Task: among 9 crystals of four elements, find one with an effective hole mass of 0.220 mₑ, within 0.040 mₑ. Method: r2SCAN. Program: GPAW. One candidate per run.

For each candidate, earlier calculations provide the minimum direct gap. These values are listed below.

| candidate | structure | minimum direct gap (eV) |
|---|---|---|
| Sc3AgAs2Te2 | P-4m2 | 1.3 |
| YSc2InN4 | P4mm | 0.8 |
| Na2YAgBr6 | Fm-3m | 3.6 |
| YScInN3 | I4mm | 1.1 |
| SrCaPCl | P4/mmm | 0.5 |
| Y3Sc2InN6 | P2/m | 1.0 |
| Al3In2As4P | Cm | 1.6 |
| Al2GaBN4 | Pmm2 | 3.6 |
| K2CdSiS4 | I-42m | 2.6 |

The choice uses a trend seen before in crystals of four elements. Crystals of this kind with a larger minimum direct gap mostly have a larger effective hole mass.

Run 1 is for Na2YAgBr6. It gives 0.687 mₑ.

Above the target. Next candidate: K2CdSiS4, with a smaller minimum direct gap of 2.6 eV. Result: 1.530 mₑ.

K2CdSiS4 moved the value away from the target, against the rule of thumb. The minimum direct gap alone does not decide the result. The search continues. Since the result is above the target, we turn to a crystal with a smaller minimum direct gap, namely YSc2InN4 (0.8 eV). It gives 0.416 mₑ.

A straight line through the last two results puts the target at a minimum direct gap of about 0.5 eV. Of the candidates left, SrCaPCl comes nearest with 0.5 eV, and it gives 0.247 mₑ.

The result is within the tolerance. This crystal is the answer. The search took four runs.